## Using the strain along [100] under uniaxial stress to bring the uniaxial stress of Sc3InN4 (P2_1/m) to a wanted value

Suppose we need Sc3InN4 (P2_1/m) with a uniaxial stress of -5.03 GPa, within 0.50 GPa. Which strain along [100] under uniaxial stress achieves this? Calculations with r2SCAN in VASP will tell. Calculations are available only at the following settings: -1.5, -0.75, +0.75 and +1.5 %.

At +0.75 %, the first result is 2.55 GPa. Recall that more stretching needs more tensile stress. The value so far being too high, the next run takes -0.75 %, and the result is -2.64 GPa. A straight line through the last two runs reaches the target at about -1.44 %. The nearest available setting is -1.5 %, which gives -5.38 GPa. We have reached the target of -5.03 GPa within the tolerance, so we stop.

Below, the runs just described are set out in the order they were performed.

```
strain (%)  uniaxial stress (GPa)
0.75                         2.55
-0.75                       -2.64
-1.5                        -5.38
```